### Locating the share of Pb replaced by Sn that gives PbS (rock salt) a chosen transverse speed of sound

Calculations with LDA, run in CP2K 2026.2, are used to find the share of Pb replaced by Sn at which PbS (rock salt) has a transverse speed of sound of 2.6 km/s to within 0.1 km/s. Runs can be performed only at 0, 25, 50, 75 and 100 %.

Starting at 75 % gives 2.4 km/s. The value is too low. With only one run the direction is unknown, so a second run follows at 25 %, giving 2.2 km/s. The last step increased the distance from the target. A run at 100 %, on the other side, gives 2.6 km/s. That meets the target of 2.6 km/s within the tolerance, and the search stops after three runs.